**The in-plane stress of V3B4 (Immm) as a function of biaxial strain in the (001) plane**

We ask at which biaxial strain in the (001) plane the in-plane stress of V3B4 (Immm) reaches −6.645 GPa, within 1.000 GPa. MACE-MPA-0 calculations in MACE answer this. Calculations are available only at -1.6, -0.8, +0.8 and +1.6 %.

Run one uses +0.8 % and gives 5.795 GPa.

The value so far is too high. Since more stretching needs more tensile stress, the next run uses −0.8 %. It gives −6.436 GPa.

This value is close enough to −6.645 GPa. The search is complete after two runs.